The aim is to find the biaxial strain in the (0001) plane at which CoIr (NiAs type) has a maximum atomic spin moment of 1.59 μB, within 0.01 μB. The runs use PBE in GPAW. Calculations are available only at 0, +1.2, +2.4 and +3.6 %.

At 0 %, the first result is 1.56 μB.

A result that is too low at an extreme setting leaves settings on one side only. The search therefore continued with +1.2 %. This run gave 1.59 μB.

The value is within the tolerance of the target, so the search stopped.